Here the pressure is varied until the mean nearest-neighbour distance of Pd (fcc) comes to 2.724 Å, allowing 0.001 Å either way. Each run is an MEAM calculation in LAMMPS. Runs can be set up at 0, 1.5, 3 and 6 GPa, but not at any setting other than these.

The first run, at 1.5 GPa, gives 2.743 Å.
The value so far is too high. Since pressure usually brings the atoms closer together, the next setting to try is 3 GPa, which gives 2.737 Å.
A linear estimate based on the last two runs suggests 6.3 GPa. The closest setting is 6 GPa, and the calculation there gives 2.724 Å.
That is within tolerance of the target, so the search stops here.